There are 12 crystals that contain hafnium. We need one with a formation energy of -1.545 eV/atom within 0.030 eV/atom. Each candidate is run separately with PBE+D3(BJ) in VASP 6.6.1. The mean atomic mass of each candidate is already known:

```
candidate       structure  mean atomic mass (u)
ZrHf2TeS5              Cm                 81.79
Hf4TiS10             C2/m                 72.16
Hf3SeS5                R3                 86.08
ZrHfTe2Se2           C2/m                113.81
Hf3TiS8              P2/m                 69.98
ZrHfP2Cl2              Pm                 67.09
HfSnSe4             P-3m1                102.18
Zr2HfSnSe8             Cm                 92.62
ZrHf3Se4S4           P3m1                 89.23
Hf2Sn2Te3Se2S3         Pm                102.61
HfTiMo2Te4S4         P3m1                 88.07
ZrHfBr4Cl4             P2                 73.11
```

Earlier results for crystals that contain hafnium show that a higher mean atomic mass mostly goes with a higher formation energy. This guides the choice.

Run 1 is Hf3TiS8. The formation energy comes out at -1.612 eV/atom. The value falls short. A crystal with a higher mean atomic mass should help. Hf4TiS10, at 72.16 u, gives -1.629 eV/atom. Hf4TiS10 went the wrong way. So the mean atomic mass is not all that counts. We go on. To raise the value toward the target, a crystal with a higher mean atomic mass is chosen next: ZrHfBr4Cl4, at 73.11 u, which gives -1.787 eV/atom. The run on ZrHfBr4Cl4 did not follow the mean atomic mass trend. The result moved away from the target. The search goes on. With the result too low, ZrHf2TeS5 is chosen for its higher mean atomic mass of 81.79 u. It yields -1.529 eV/atom. The target was -1.545 eV/atom. This crystal meets it, so the search stops.